Log: lattice parameter c of Ba3ZnP2O (P4/mmm) as a function of pressure

I want to find the pressure at which the lattice parameter c of Ba3ZnP2O (P4/mmm) reaches 10.2915 Å, within 0.0090 Å, using HSE06 calculations in the unnamed code. Runs are possible at 0, 1.5, 3 and 4.5 GPa and at no other setting.

Run 1 at 0 GPa: 10.4661 Å. So far the result is too high. I know that pressure usually shortens the lattice parameters, so the next setting to try was 1.5 GPa. It gave 10.4033 Å. A straight line through the last two runs reaches the target at about 4.2 GPa. The nearest setting available is 4.5 GPa, which gives 10.2871 Å. That matches 10.2915 Å within tolerance. Done.